We sought, among 15 crystals of the Cu3Au type, one with a longitudinal speed of sound of 4.04 km/s, within 0.08 km/s. The longitudinal speed of sound was calculated for one candidate at a time, using PET-MAD-S 1.6 in UPET. As a starting point, the following table gives the mean nearest-neighbour distance of each candidate from earlier calculations.

```
candidate  mean nearest-neighbour distance (Å)
YIn3                                     3.262
CuRh3                                    2.661
Al3Ir                                    2.719
ZnPt3                                    2.754
AgPt3                                    2.809
InCu3                                    2.695
TaRh3                                    2.735
NbRh3                                    2.734
Pd3Sn                                    2.832
ZrCd3                                    3.099
Cu3Rh                                    2.581
Ag3Pd                                    2.871
ThSn3                                    3.329
Cu3Au                                    2.647
ThSc3                                    3.355
```

In earlier results for crystals of the Cu3Au type, those with a larger mean nearest-neighbour distance were mostly found to have a lower longitudinal speed of sound, and the candidates were selected accordingly. We began with ThSn3, whose longitudinal speed of sound comes out as 3.36 km/s. The result falls short of the target. Moving to a smaller mean nearest-neighbour distance, we calculated ZrCd3 (3.099 Å) and obtained 3.44 km/s. Being too low, the value calls for a smaller mean nearest-neighbour distance. For Ag3Pd, with 2.871 Å, the result is 3.64 km/s. Next, ZnPt3 was chosen for its smaller mean nearest-neighbour distance of 2.754 Å, since the previous value was too low. It yields 4.06 km/s. The search among crystals stopped here, with the sought crystal identified after four runs.